The task is to find the share of W replaced by Re at which W3MoO12 (P4mm) has a volume per atom of 14.52 Å³, to within 0.04 Å³. The calculations use MACE-MPA-0 in MACE. The available settings are 0, 33.3, 66.7 and 100 %, and no others can be used for a run.

The first run, at 100 %, gives 13.79 Å³.

With the first run at one end of the range giving too low a value, the search can only continue toward the other end. The next step is 66.7 %, which yields 14.03 Å³.

The last step went the right way but not far enough, so we go further, to 0 %. This gives 14.50 Å³.

This is close enough to 14.52 Å³, so the search is complete after three runs.